Which of these 8 crystals that contain lead reaches a mean nearest-neighbour distance of 2.6541 Å, within 0.0200 Å? We find out by running PBEsol in the unnamed plane-wave code on one candidate after another.

Each candidate's mean atomic mass is known in advance, and the table lists it.

\begin{tabular}{lr}
\hline
candidate & mean atomic mass (u) \\
\hline
KTlPb2I6 (P4/mmm) & 141.9 \\
SiSnPbC (Cm) & 91.5 \\
CdPbSeS (R3m) & 107.7 \\
HgPbF3 (R3c) & 93.0 \\
Si2Ge2PbC (Cm) & 70.1 \\
BePbP2 (R3m) & 69.5 \\
BePbAs2 (R3m) & 91.5 \\
CaPbF4 (P4/mmm) & 53.9 \\
\hline
\end{tabular}

The choice is guided by earlier results for crystals that contain lead, in which those with a higher mean atomic mass mostly have a larger mean nearest-neighbour distance.

1. The first candidate is BePbP2, and its mean nearest-neighbour distance comes out as 2.2989 Å.
2. Too low, so we move to a higher mean atomic mass and try HgPbF3 (93.0 u), which gives 2.4162 Å.
3. A linear estimate from the last two results points to a mean atomic mass of roughly 140.7 u. The closest remaining candidate is KTlPb2I6, at 141.9 u, which gives 3.3419 Å.
4. Drawing a straight line through the two latest results, we expect the target near a mean atomic mass of 105.6 u. We take CdPbSeS (107.7 u) and get 2.6458 Å.

So this is the crystal we wanted, and the search ends here.